The candidates are 12 crystals of three elements. The goal is a Debye temperature of 424.0 K, within 10.0 K. Each candidate is calculated separately with r2SCAN in GPAW 26.7.0.

For each candidate, the mean nearest-neighbour distance is already known from earlier calculations. The table shows these values.

```
candidate     structure  mean nearest-neighbour distance (Å)
TlCuTe2           P-4m2                               2.6634
ZnHgSe2          P6_3mc                               2.5098
HfNiSi     half-Heusler                               2.4933
CsNa2Sb         Heusler                               3.4949
HfTaSi2          P4/mmm                               2.6136
LiMgPd2         Heusler                               2.6604
Cd3TeS2            P3m1                               2.5854
Pb2SeS             R-3m                               3.0155
ZnCd2Te3           P3m1                               2.7349
RbLiS          P6_3/mmc                               2.7824
Cs2BrCl         Heusler                               3.6708
NaBeAs         P6_3/mmc                               2.5155
```

Earlier results cover crystals of three elements. They show that a larger mean nearest-neighbour distance mostly comes with a lower Debye temperature. The workflow uses this to pick candidates.

The first candidate is RbLiS. Its Debye temperature comes out as 300.2 K. This result is too low. The next candidate therefore has a smaller mean nearest-neighbour distance. It is HfNiSi, with a mean nearest-neighbour distance of 2.4933 Å. Its result is 427.9 K. This is the crystal the search was looking for. It was found after two runs.